Among 12 point defects in crystals that contain lead, one is sought whose defect formation energy equals 7.9 eV to within 0.3 eV. Candidates are calculated in turn with PBEsol, using VASP 6.6.1. For each of the candidates, the outward shift of the neighbours is already known from previous calculations and is shown below.

```
candidate    crystal structure                                                      defect  mean outward shift of neighbours (Å)
SiGe2Pb3                  P3m1                 Pb vacancy (next to 4 Ge), cell of 23 atoms                                -0.893
Pb2TeO5                   C2/c                         Te-on-Pb antisite, cell of 32 atoms                                 0.020
Si2PbC3                 P6_3mc                  C vacancy (next to 4 Si), cell of 35 atoms                                 0.017
Pb5SeS4                   R-3m            Se-on-S antisite (site 2 of 2), cell of 30 atoms                                 0.058
Pb2SeS                  P4/mmm  Se-on-Pb antisite (next to 4 S and 2 Se), cell of 32 atoms                                 0.024
Li2GePbS4                I-42m                                Pb vacancy, cell of 31 atoms                                 0.087
BaPbO3                    Imma                                Pb vacancy, cell of 29 atoms                                 0.100
ZrTiPb2O6                 P4mm                  O vacancy (next to 2 Ti), cell of 29 atoms                                 0.164
Si3PbC4                   Pmm2                                Pb vacancy, cell of 31 atoms                                -0.210
Mg3Pb2As2O2             I4/mmm                  Mg vacancy (4-fold site), cell of 35 atoms                                 0.125
PbTiO3                    P4mm                                Pb vacancy, cell of 29 atoms                                 0.200
Si4PbC5                    I-4                                Si vacancy, cell of 29 atoms                                 0.231
```

Among point defects in crystals that contain lead, a larger outward shift of the neighbours has generally gone together with a higher defect formation energy in earlier results, and the search makes use of this.

For the Pb vacancy in SiGe2Pb3, the first candidate, the calculation yields 0.6 eV. A larger outward shift of the neighbours is called for, as the last value was too low. For the C vacancy in Si2PbC3, with an outward shift of the neighbours of 0.017 Å, the calculation gives 3.3 eV. Being too low, this result points to a crystal with a larger outward shift of the neighbours. The choice falls on the Si vacancy in Si4PbC5 (0.231 Å), which yields 8.0 eV. This crystal therefore meets the requirement, and the search ends.